Among 10 crystals that contain aluminium, I looked for one with a band gap of 3.205 eV (within 0.200 eV), calculating candidates one by one with PBE0 in the unnamed plane-wave code. The crystal structures had been relaxed with PBE before these calculations. Each candidate's mean atomic mass, which was available beforehand, is given below.

```
candidate            mean atomic mass (u)
YSc3AlGaN6 (C2)                        34
AlGaO3 (R32)                           29
AlGaCu2S4 (I-4)                        44
AlInAs2 (R3m)                          73
AlGaIn2O6 (R3)                         42
Zn6Al3GaO12 (Cm)                       33
Lu3ScAl2Ga2O12 (R3)                    48
Al2Ga3Sb5 (R3m)                        87
HfTiAlCuO6 (R3)                        41
Sc2Al3BN6 (Cm)                         22
```

The choice of the next candidate is guided by earlier results for crystals that contain aluminium, in which a higher mean atomic mass mostly coincided with a smaller band gap. Starting with Zn6Al3GaO12, the result is 3.928 eV. That is too high, so the next candidate should have a higher mean atomic mass: HfTiAlCuO6, at 41 u. It gave 3.138 eV. This crystal is therefore the one that was sought.